An elastic constant C13 to order: choosing from crystals of space group I4/mmm that contain molybdenum

Among 11 crystals of space group I4/mmm that contain molybdenum, I looked for an elastic constant C13 of 126.5 GPa to within 4.0 GPa, calculating one candidate at a time with PBEsol in VASP 6.6.1. Earlier calculations already give the formation energy of each candidate, and I have collected them in the table below.

```
candidate	formation energy (eV/atom)
MoSi2	-0.604
Pd3Mo	-0.090
Nb2Mo	-0.104
Pd8Mo	-0.119
W2Mo	-0.008
W2MoSi6	-0.500
Ta2Mo3	-0.186
Ta2Mo	-0.145
TaMo2	-0.170
TiMo2	-0.166
Ti2RuMo2	-0.427
```

To pick the next candidate, I leaned on a pattern seen in earlier results for crystals of space group I4/mmm that contain molybdenum: where the formation energy is higher, the elastic constant C13 is mostly higher as well.

1. The first candidate is MoSi2, and its elastic constant C13 comes out as 96.4 GPa.
2. Falling short of the target, I turned to a crystal with a higher formation energy, Ti2RuMo2 at -0.427 eV/atom. It gives 128.7 GPa.

So this is the crystal the search was meant to find.